Calculations with PBEsol in the unnamed plane-wave code are used to find out at which pressure the basal-plane product of resistivity and mean free path of In (I4/mmm) equals 6.44 ×10⁻¹⁶ Ω m², to within 0.01 ×10⁻¹⁶ Ω m². Runs are available only at the following settings: 0, 0.5, 1 and 1.5 GPa.

The first run, at 0.5 GPa, gives 6.63 ×10⁻¹⁶ Ω m². The value so far is too high, but one run gives no direction. A second run at 1 GPa gives 6.54 ×10⁻¹⁶ Ω m². The last two results define a straight line that reaches the target at about 1.56 GPa. Since the closest setting available is 1.5 GPa, the next run uses it and gives 6.44 ×10⁻¹⁶ Ω m². The target of 6.44 ×10⁻¹⁶ Ω m² is reached at 1.5 GPa, where the result is 6.44 ×10⁻¹⁶ Ω m².